We looked for a mean nearest-neighbour distance of 1.797 Å, within 0.030 Å, among 11 crystals of space group P-1. One candidate at a time was calculated with MACE-MPA-0+D3(BJ) in MACE.

For all candidates, the mean atomic mass is known in advance, as listed below.

```
candidate      mean atomic mass (u)
Ga2Ge4O11                     35.64
TeH5C9ClO                     17.19
Al2Ge4O11                     30.62
HfSi2GeO8                     36.27
Re3S4Cl                       90.29
HgSbS3                        83.71
Sc8Al2GaInN12                 31.93
Na2ZnSnO4                     36.76
CsKTl2O2                     102.13
ZrTiCl8                       42.27
In2Ge4O11                     40.95
```

In earlier results for crystals of space group P-1, crystals whose mean atomic mass is higher mostly have a larger mean nearest-neighbour distance. We rely on this trend when selecting candidates.

For the first candidate, Re3S4Cl, the mean nearest-neighbour distance came out as 2.380 Å. With the result above the target, we turned to In2Ge4O11, whose mean atomic mass of 40.95 u is lower. It yielded 1.799 Å. It is therefore the crystal that was looked for. The search required two runs.